Shear strain between [11-20] and [1-100] as a control on the mean nearest-neighbour distance of Si6Ge (R3m)

We ask at which shear strain between [11-20] and [1-100] the mean nearest-neighbour distance of Si6Ge (R3m) reaches 2.362 Å, within 0.001 Å, and answer this with PBE calculations in VASP. Calculations are available only at the following settings: 0, +1.5, +3 and +4.5 %.

At 0 %, the initial run returns 2.374 Å. With the extreme setting already giving too high a value, the search can only proceed in one direction. The next run therefore uses +3 %, and the value it gives is 2.368 Å. The direction was correct, though the step was not large enough. At +4.5 %, further on, the value is 2.362 Å. The value falls within the tolerance, and the search stops here, having used three runs.